Which of 8 crystals that contain germanium has a band gap of 0.5 eV, within 0.1 eV? We calculate the band gap with r2SCAN+D3(BJ) in GPAW, one candidate at a time. Before these calculations, the structures had been relaxed with LDA.

The table below gives the mean atomic mass of all candidates. These values are known beforehand.

```
candidate  structure  mean atomic mass (u)
SiGePb2O8         Pm                  53.6
LiGe3P3       Pmc2_1                  45.4
NaGe3P3       Pmc2_1                  47.7
Ga2GeTe          R3m                  84.9
CsGe3P3       Pmc2_1                  63.4
Ge9Sn             Cm                  77.2
SiGe18Sn          Cm                  72.7
KGe3P3        Pmc2_1                  50.0
```

For crystals that contain germanium, a higher mean atomic mass mostly means a smaller band gap. We use this to choose the next candidate.

First candidate: LiGe3P3. Result: 1.0 eV. The result is above the target. Next: a crystal with a higher mean atomic mass, namely CsGe3P3 (63.4 u). Result: 0.9 eV. Too high. We move to a higher mean atomic mass and pick Ge9Sn, whose mean atomic mass is 77.2 u. This gives 0.0 eV. From a straight line through the two most recent points, a mean atomic mass of about 69.5 u is expected to meet the target. Among those left, SiGe18Sn (72.7 u) is nearest, and its result is 0.3 eV. The search ends here without a match. The results so far and the search rule place the wanted mean atomic mass between 63.4 u and 72.7 u. No untried candidate falls in that range. The closest result is that of SiGe18Sn, at 0.3 eV.